**Target mean nearest-neighbour distance of CdHgTeSe (Pmm2): scan over biaxial strain in the (010) plane**

The question was at which biaxial strain in the (010) plane the mean nearest-neighbour distance of CdHgTeSe (Pmm2) would come to 2.702 Å, with a tolerance of 0.001 Å. Calculations with PBEsol in VASP were used to answer it. Only the settings -4.5, -3, -1.5 and 0 % were accessible to the calculations.

At -4.5 %, the first calculation gave 2.673 Å. So far the value had been too low. It is established that stretching a crystal usually moves its atoms apart, so -1.5 % was chosen for the next run, and it gave 2.691 Å. Drawing a straight line through the last two results gave about +0.3 % for the target. The run at 0 %, the nearest possible setting, gave 2.702 Å. This met the requirement, and no further runs were made.

The table below lists all runs described above, in the order in which they were made.

| strain (%) | mean nearest-neighbour distance (Å) |
|---|---|
| -4.5 | 2.673 |
| -1.5 | 2.691 |
| 0 | 2.702 |